Matching a target shear modulus within a set of crystals of space group P6_3mc

Among 13 crystals of space group P6_3mc, one with a shear modulus of 35 GPa, within 4 GPa, was searched for by calculating candidates one by one with PBEsol in the unnamed code.

Earlier calculations provide the volume per atom for every candidate, as given below.

```json
[
  {"candidate": "CaInAsO", "volume per atom (Å³)": 20.883},
  {"candidate": "MgZn2O3", "volume per atom (Å³)": 11.816},
  {"candidate": "AlGaInN3", "volume per atom (Å³)": 12.379},
  {"candidate": "ZrSiC2", "volume per atom (Å³)": 13.178},
  {"candidate": "TiSiC2", "volume per atom (Å³)": 11.543},
  {"candidate": "NbAlWC", "volume per atom (Å³)": 13.653},
  {"candidate": "Zn2CdS3", "volume per atom (Å³)": 20.945},
  {"candidate": "HfSiC2", "volume per atom (Å³)": 12.971},
  {"candidate": "Ga2InAs3", "volume per atom (Å³)": 24.468},
  {"candidate": "TiRuWC", "volume per atom (Å³)": 12.447},
  {"candidate": "KGeSb", "volume per atom (Å³)": 31.403},
  {"candidate": "TaAlMoC", "volume per atom (Å³)": 13.595},
  {"candidate": "GeSn2C", "volume per atom (Å³)": 21.788}
]
```

The choice of the next candidate was based on earlier results for crystals of space group P6_3mc, in which a larger volume per atom mostly accompanies a lower shear modulus.

With NbAlWC as the first candidate, the shear modulus is 132 GPa. With the value above the target, we turned to KGeSb, whose volume per atom is larger at 31.403 Å³, giving 17 GPa. Being too low, the value calls for a smaller volume per atom. For Ga2InAs3, with 24.468 Å³, the result is 34 GPa. With this result within the tolerance, the crystal meets the target of 35 GPa, and no further candidates were examined.